At which strain along [001] under uniaxial stress does the transverse strain of GaAlSb2 (Cm) reach 0.246 %, to within 0.050 %? Calculations with LDA in VASP are used to find out. A run may be requested at -1.6, -0.8, +0.8 and +1.6 %, but not at any other setting.

The first run, at -1.6 %, gives 0.488 %.

As things stand the result is too high. We know that a crystal that is stretched in one direction usually shrinks across it, and this points towards -0.8 %. That setting gives 0.244 %. The result falls within the tolerance, so no further runs are needed. In all, two runs were made.